## MoS2 (R3m): strain along [11-20] under uniaxial stress required for a given minimum direct gap

For MoS2 (R3m), the minimum direct gap is to be brought to 2.195 eV, within 0.010 eV, by choice of strain along [11-20] under uniaxial stress. Each run is a calculation with non-SCC DFTB+LJ in DFTB+ 25.1. Before these calculations, the structures were relaxed with PBE+D3(BJ). Runs can be carried out at 0, +0.8, +1.6 and +2.4 % and at no other setting.

First run: +1.6 %, result 2.018 eV.
The value lies below the target. With only one run, the direction is unknown, so +2.4 % is tried next. It yields 1.927 eV.
The linear estimate from the last two runs is about +0.04 %. The next run is at the nearest setting, 0 %, and gives 2.196 eV.
The deviation from the target 2.195 eV is within the tolerance. The search ends here.